### Finding the share of Ge replaced by Si at which Ge (R-3) reaches a target volume per atom

Target: a volume per atom of 19.04 Å³ (tolerance 0.20 Å³) for Ge (R-3), to be reached by adjusting the share of Ge replaced by Si. Method r2SCAN, code GPAW. Runs are possible at 0, 12.5, 50, 87.5 and 100 % only.

The search begins at 0 %, which gives 20.90 Å³.
The value from the first run, taken at a range limit, exceeds the target. The search continues on the one open side with 12.5 %, which gives 20.52 Å³.
The last two results, joined by a straight line, reach the target at about 61 %. At 50 %, the nearest available setting, the result is 19.50 Å³.
The change was in the right direction but too small. A run further on, at 100 %, yields 18.25 Å³.
The results at 50 % and 100 % lie on either side of the target. A run at 87.5 % gives 18.55 Å³.
The target, 19.04 Å³, lies between the results for 50 % and 87.5 %, which are adjacent settings. Both miss the tolerance. Closest: 50 % (19.50 Å³). A straight line between the two points gives about 68 %.